The aim is to find which of 12 crystals of space group Amm2 has a density of 7.201 g/cm³, within 0.200 g/cm³. The density is calculated for one candidate at a time with SevenNet-l3i5 in SevenNet 0.13.0. The table lists the mean atomic mass of the candidates, which is already available.

| candidate | mean atomic mass (u) |
|---|---|
| MnCoB2 | 33.87 |
| BaCaHf2O6 | 63.04 |
| Ba3HfTi2O9 | 55.35 |
| In4Sb3As | 112.44 |
| Li4Fe3MoP4 | 34.60 |
| SrCaTi2O6 | 31.94 |
| KHf2FeO6 | 54.79 |
| Zr3NbO8 | 41.21 |
| TaNbO5 | 50.55 |
| Cu5AgSb2 | 83.64 |
| Zr2HfVN2 | 73.32 |
| LaDyNi2C4 | 58.35 |

For crystals of space group Amm2, earlier results indicate that the density is mostly higher when the mean atomic mass is higher. This rule guided the next choice. Zr2HfVN2 is calculated first. Its density is 8.361 g/cm³. The value is above the target, and KHf2FeO6, with a lower mean atomic mass of 54.79 u, is tried next. It gives 6.486 g/cm³. A straight line through the last two results puts the target at a mean atomic mass of about 61.86 u. Of the crystals left, BaCaHf2O6 comes nearest, at 63.04 u, and gives 7.302 g/cm³. This crystal is therefore the one that was looked for.